**Share of W replaced by Mo as a control on the formation energy of VW3S8 (Pmm2)**

The aim is to find the share of W replaced by Mo at which VW3S8 (Pmm2) attains a formation energy of −0.9838 eV/atom, to within 0.0020 eV/atom. Calculations with PBE+D3(BJ) in VASP provide the answer. Runs are available at 0, 33.3, 66.7 and 100 % and at no other settings.

At 100 %, the first calculation yields −0.9975 eV/atom. The initial run, at the extreme setting, undershoots. Since nothing lies further out, the search continues inward with 66.7 %, which returns −0.9836 eV/atom. With this result inside the tolerance, the search concludes. Between the runs, an interpolation places the exact value of −0.9838 eV/atom at about 67.2 %.